**Pressure as a control on the volume per atom of AlRh (CsCl type)**

Which pressure gives AlRh (CsCl type) a volume per atom of 12.73 Å³, within 0.04 Å³, is the question here, and calculations with PET-OMAD-S in UPET 0.3.1 settle it. Only the settings 0, 3, 6 and 12 GPa enter the calculations, so the answer must come from among them.

A first run at 0 GPa returns 13.10 Å³. The value so far is too high. Since pressure lowers the volume per atom, the search moves to 6 GPa, which gives 12.71 Å³. This meets the target of 12.73 Å³ within the tolerance, so no further runs are needed.